**Candidates for a given minimum direct gap from crystals that contain magnesium**

This search covers 14 crystals that contain magnesium. The target is a minimum direct gap of 0.60 eV, within 0.10 eV. PBEsol calculations in VASP 6.6.1 are run for one candidate at a time. Earlier calculations give the formation energy for every candidate. The following table lists them.

| candidate | structure | formation energy (eV/atom) |
|---|---|---|
| MgHfO3 | R3c | -3.3050 |
| MgCdO2 | Pmmn | -1.8912 |
| MgZn2TeS2 | P3m1 | -0.8208 |
| CaMgS2 | R-3m | -1.8253 |
| Mg4CI4 | I4/mmm | -0.4114 |
| MgGa2Se4 | I-42m | -0.7443 |
| MgZn3Se4 | Cm | -0.7882 |
| Mg2Cd4SeS5 | P3m1 | -0.8644 |
| MgZn3Se4 | I-42m | -0.7935 |
| MgSc2GeO6 | P4/mmm | -2.3386 |
| Mg3Al2S6 | R3 | -1.2379 |
| MgZnAl4Te8 | F-43m | -0.4269 |
| CaMg2BiAs | P3m1 | -0.7243 |
| MgZnCd2O4 | R3m | -1.5082 |

Earlier results indicate a rule for crystals that contain magnesium. Those with a higher formation energy mostly show a smaller minimum direct gap. The search relies on this rule. We start with MgSc2GeO6. The calculation gives 1.86 eV. The result exceeds the target. So we choose CaMgS2, whose formation energy is higher at -1.8253 eV/atom. Its result is 3.60 eV. The result for CaMgS2 moved away from the target, against the rule of thumb. So formation energy is not all that counts. Being too high, the last result points to a higher formation energy. Mg4CI4, with -0.4114 eV/atom, is calculated next and gives 0.53 eV. This matches the target of 0.60 eV within the tolerance. It is the crystal that was sought.